### Finding a target bulk modulus among crystals that contain germanium

Among 11 crystals that contain germanium, I searched for a bulk modulus of 52.6 GPa within 4.0 GPa, running PBE in GPAW 26.7.0 for one candidate at a time. Each candidate already has a calculated volume per atom from earlier work. These are the values:

```
candidate     structure  volume per atom (Å³)
SiGe              P-6m2                 22.07
GeS           rock salt                 19.94
Ge7Pb              Amm2                 26.25
Si2GeSnC2          P3m1                 15.84
Si2Ge3Sn          I-4m2                 24.43
TiNbGe4            F222                 16.28
Ge3Pb              Cmcm                 28.44
SiGe2              Cmcm                 22.66
TaNbGe2          P4/mmm                 18.17
Ta2SiGe            Pmmm                 16.46
Mg2Ge      antifluorite                 22.06
```

In crystals that contain germanium, the volume per atom and bulk modulus have mostly moved in opposite directions in earlier results: a larger volume per atom, a lower bulk modulus. That is used to pick the next candidate.

1. The first run, for SiGe, gives 74.7 GPa.
2. Too high. Moving to a larger volume per atom, I ran Si2Ge3Sn (volume per atom 24.43 Å³) and got 63.4 GPa.
3. A linear estimate through the last two runs gives about 26.69 Å³ in volume per atom. The closest candidate not yet run is Ge7Pb, at 26.25 Å³. It gives 51.5 GPa.

The answer is Ge7Pb, with 51.5 GPa against a target of 52.6 GPa, after three runs.